La2ScFeO6 (P4/mmm): mean nearest-neighbour distance against pressure

Exercise: at which pressure does the mean nearest-neighbour distance of La2ScFeO6 (P4/mmm) reach 2.093 Å, within 0.002 Å? We answer this with PBE calculations in VASP. Consider only 0, 3, 6 and 9 GPa, since runs at any other setting are not possible here.

The run at 0 GPa returns 2.105 Å.

With the value too high, the next setting is chosen on the side indicated by the fact that pressure usually brings the atoms closer together. This is 6 GPa, and the result is 2.083 Å.

From the last two runs, a linear estimate gives 3.3 GPa. The run at the nearest setting, 3 GPa, yields 2.094 Å.

Since this agrees with the target 2.093 Å within the tolerance, the search stops here.